For InB2N3 (single layer), we search for the strain along the line at right angles to a shortest lattice vector under uniaxial stress that gives a minimum direct gap of 3.19 eV, within 0.01 eV, using PBE as implemented in Quantum ESPRESSO. We compute this quantity only at 0, +0.75, +1.5 and +3 %.

At +3 %, the calculation yields 3.05 eV. Because the first run sits at an extreme setting and its value falls short of the target, every remaining candidate lies on one side. The next run uses +0.75 % and yields 3.16 eV.

The straight line through the two most recent points crosses the target at roughly +0.14 %. Running at 0 %, as close as the settings allow, gives 3.19 eV. This result lies within the tolerance, and the search ends.